Among 15 rhenium-doped crystals, a crystal is sought whose substitution energy equals -0.9 eV, within 0.2 eV. Each candidate is calculated in turn with r2SCAN+rVV10 in the unnamed code. Earlier calculations give the distance to the site's neighbours of each candidate, as listed below.

\begin{tabular}{lrrr}
\hline
candidate & crystal structure & defect & mean distance to neighbours (Å) \\
\hline
InGaZnO4 & R3m & Re-doped, cell of 28 atoms & 2.0173 \\
SiC & P6\_3mc & Re-doped, cell of 32 atoms & 1.9948 \\
MnAl12 & Im-3 & Re-doped, cell of 52 atoms & 2.6890 \\
WMoTe2S2 & P-6m2 & Re-doped, −1.6\% biaxial strain in the (0001) plane, cell of 24 atoms & 2.4103 \\
HfO2 & P4\_2/nmc & Re-doped, cell of 48 atoms & 1.9934 \\
SiGe & zinc blende & Re-doped, cell of 54 atoms & 2.4101 \\
WMo3Se3S5 & Cm & Re-doped, cell of 24 atoms & 2.4538 \\
TaMoS4 & P-6m2 & Re-doped, cell of 24 atoms & 2.3974 \\
LaNbO4 & I4\_1/a & Re-doped, cell of 48 atoms & 1.8529 \\
SnS & Pnma & Re-doped, cell of 32 atoms & 2.3708 \\
Ni & fcc & Re-doped, cell of 27 atoms & 2.4663 \\
InSe & R3m & Re-doped, cell of 28 atoms & 2.4532 \\
WMo3Te4S4 & P3m1 & Re-doped, cell of 36 atoms & 2.5441 \\
Rb3Cr2Cl9 & P6\_3/mmc & Re-doped, cell of 28 atoms & 2.3916 \\
ZnTe & zinc blende & Re-doped, cell of 32 atoms & 2.5886 \\
\hline
\end{tabular}

Guided by earlier results for rhenium-doped crystals, in which a larger distance to the site's neighbours mostly came with a lower substitution energy, the search picks its candidates accordingly.

1. The search starts with Re-doped WMoTe2S2, whose substitution energy is found to be 1.7 eV.
2. Because the last result is too high, Re-doped MnAl12 is chosen next for its larger distance to the site's neighbours, 2.6890 Å. It yields -0.8 eV.

The result matches the target of -0.9 eV within the tolerance, so this is the crystal that was looked for.